**Worked example: choosing among crystals of three elements by Debye temperature**

We want to find, among 11 crystals of three elements, a crystal with a Debye temperature of 219.08 K, allowing 5.00 K either way. The Debye temperature is calculated one candidate after another with PBE in CP2K 2026.2. We begin with the mean atomic mass, already known for each candidate and collected in the table.

```
candidate         structure  mean atomic mass (u)
SrHfS3     cubic perovskite                  72.5
CrAgS2                  R3m                  56.0
KSnF3      cubic perovskite                  43.0
GaInP2                P-4m2                  61.6
LiIn2Ir             Heusler                 107.2
ZrGeO4                 Cmmm                  38.0
Sr4Te3Se              Pm-3m                 101.5
CdZnS2                 P3m1                  60.5
NbPtSi         half-Heusler                 105.4
Ge3Sn3Pb4              Imm2                 140.3
GaPO4                   I-4                  27.4
```

For crystals of three elements, earlier results indicate that mean atomic mass and Debye temperature mostly run against each other. A higher mean atomic mass tends to mean a smaller value of Debye temperature, and we let this steer the search.

The first candidate is KSnF3, and its Debye temperature comes out as 245.92 K.

This is too high, so we turn to a crystal with a higher mean atomic mass: CrAgS2, whose mean atomic mass is 56.0 u. It gives 300.24 K.

The step to CrAgS2 went against the rule of thumb and away from the target. The mean atomic mass alone does not settle the matter, so we go on. We are above the target and therefore move to a higher mean atomic mass. For GaInP2, at 61.6 u, we find 346.03 K.

With GaInP2 the value moved the wrong way, which shows that the mean atomic mass is not the only thing that matters. We carry on. Since the result is too high, we choose Sr4Te3Se, whose mean atomic mass of 101.5 u is higher. The calculation gives 224.45 K.

If the last two results are joined by a straight line, the target falls at a mean atomic mass of about 103.3 u. The remaining candidate closest to this is NbPtSi, with 105.4 u, and we find 220.13 K.

We have therefore found the crystal we were looking for, after five runs in total.